The task is to determine the pressure that brings the lattice parameter c of ZrReTe2S2 (P-6m2) to 13.700 Å ± 0.020 Å, by calculations with r2SCAN+rVV10 in VASP. No setting other than 0, 0.5, 1, 1.5 and 2 GPa is available for a run.

The first run, at 2 GPa, gives 13.394 Å. So far the result is too low. It is known that pressure usually shortens the lattice parameters. The search therefore moves to 1 GPa, which gives 13.525 Å. A linear estimate from the last two results puts the target near -0.34 GPa. The closest setting available, 0 GPa, gives 13.709 Å. With the target at 13.700 Å, the result falls within the tolerance. The search therefore stops.